So, for Ga2Se3 (Cc), we're looking for the pressure where the volume per atom comes out at 21.69 Å³, within 0.20 Å³. Each run is a PBEsol calculation in the unnamed code. The runs available to us cover -1, 0, 1.5 and 5 GPa, and nothing in between.

Starting with 1.5 GPa, the result is 23.37 Å³.

With the value too high, and given that pressure lowers the volume per atom, the next setting to try is 5 GPa. It gives 21.83 Å³. Here the result is inside the tolerance, and the search is done after two runs.